**Identifying a candidate with the required effective hole mass among crystals of three elements**

This section searches 11 crystals of three elements for one with an effective hole mass of 0.6 mₑ within 0.1 mₑ. Each candidate's effective hole mass is calculated in turn with LDA, using Quantum ESPRESSO.

Earlier calculations give the following values of band gap for the candidates.

| candidate | band gap (eV) |
|---|---|
| NaGe3P3 (Pmc2_1) | 0.902 |
| ZrCO4 (I4_1/amd) | 4.273 |
| TiGe3C4 (P3m1) | 1.024 |
| Li2GeN2 (I4/mmm) | 1.097 |
| LiZnAs (half-Heusler) | 0.776 |
| AlB2As3 (I-4m2) | 0.435 |
| Al5AsP4 (R3m) | 1.163 |
| PNO (I2_12_12_1) | 5.016 |
| YTaO4 (P2/c) | 3.981 |
| TiGeC2 (P6_3mc) | 1.126 |
| LiGaTe2 (I-42d) | 1.564 |

Previous results show a tendency, within crystals of three elements, for a larger band gap to go with a larger effective hole mass. This informs the order in which candidates are examined.

A first calculation, for AlB2As3, returns 0.2 mₑ.

Since the result is below the target, TiGeC2 is chosen next for its larger band gap of 1.126 eV. Its result is 1.5 mₑ.

A straight line through the two most recent results gives an estimated band gap of 0.648 eV for the target. LiZnAs, whose band gap of 0.776 eV is the nearest available, gives 0.1 mₑ.

Drawing a straight line through the two latest results gives a band gap of about 0.901 eV. NaGe3P3, with 0.902 eV, is the nearest of those remaining and gives 0.6 mₑ.

With this the search is complete after four runs: this is the crystal required.